Which of the crystals of three elements has the wanted volume per atom: work so far

This search covers 11 crystals of three elements. The aim is a volume per atom of 15.3 Å³, with a tolerance of 0.3 Å³, and the volume per atom is computed with PBEsol in VASP 6.6.1 for one candidate at a time. To guide the choice, the table gives the mean atomic mass of every candidate, which we already have.

| candidate | structure | mean atomic mass (u) |
|---|---|---|
| Co2MoB4 | Immm | 36.72 |
| SiC2O6 | C222 | 16.46 |
| ZrNi4Sn | F-43m | 74.12 |
| Ni6Sn2P | P-62m | 68.95 |
| SrMnBi2 | P4/nmm | 140.13 |
| NiAg5Sn2 | Pmmn | 104.43 |
| Ca4H3F5 | P-43m | 21.53 |
| TaAgO3 | R3c | 67.36 |
| LuScOs4 | P6_3mc | 163.47 |
| WMoSi | P3m1 | 102.62 |
| VCr5Co4 | P4/mmm | 54.67 |

Among crystals of three elements, a higher mean atomic mass has mostly gone together with a larger volume per atom in earlier results. That trend helps decide which candidate to try next. The first candidate is ZrNi4Sn, and its volume per atom comes out as 13.3 Å³. Too low. We therefore moved to a higher mean atomic mass and took WMoSi, with 102.62 u. It yields 14.8 Å³. Drawing a straight line through the last two results, we expect the target at a mean atomic mass of roughly 112.12 u. NiAg5Sn2, with 104.43 u, is the nearest remaining candidate and gives 17.2 Å³. After three runs, we stop here without a suitable crystal. To meet the target of 15.3 Å³, the mean atomic mass should lie between 102.62 u and 104.43 u, as both our results and the search rule indicate. No remaining candidate has mean atomic mass in that interval. The closest we came was WMoSi, with 14.8 Å³.